Finding a crystal of the required minimum direct gap among crystals of space group R3c

This search goes through 9 crystals of space group R3c one at a time, calculating the minimum direct gap with r2SCAN in the unnamed plane-wave code, until one reaches 1.33 eV within 0.20 eV. Known values of mean atomic mass for all candidates:

| candidate | mean atomic mass (u) |
|---|---|
| NaNbS3 | 42.4 |
| MgZrO3 | 32.7 |
| CrBiO3 | 61.8 |
| NaBiO3 | 56.0 |
| Ag3PO4 | 52.3 |
| ScCrO3 | 29.0 |
| TaAgS3 | 77.0 |
| MgHfO3 | 50.2 |
| Li3BiS3 | 46.6 |

As a guide: in earlier results for crystals of space group R3c, a higher mean atomic mass usually came with a smaller minimum direct gap.

1. We begin with MgHfO3. Its minimum direct gap is calculated as 5.93 eV.
2. As the result is above the target, the next candidate should have a higher mean atomic mass. TaAgS3, at 77.0 u, comes out at 1.19 eV.

That matches the target of 1.33 eV. Search closed after two runs.